We seek the thickness of a film with (11-20) faces at which Al2PN (P3m1) has a surface energy of 0.650 J/m², within 0.030 J/m². The calculations use PBE in the unnamed plane-wave code. Only the following settings can be computed: 5.2, 8.7, 12.2 and 15.7 Å.

A run at 8.7 Å comes first. It returns 0.283 J/m². The value lies below the target. The direction is not yet known. So we try 15.7 Å, which gives 0.068 J/m². The step made things worse. We go the other way, to 5.2 Å. This gives 0.668 J/m². That lies within the tolerance. The search took three runs.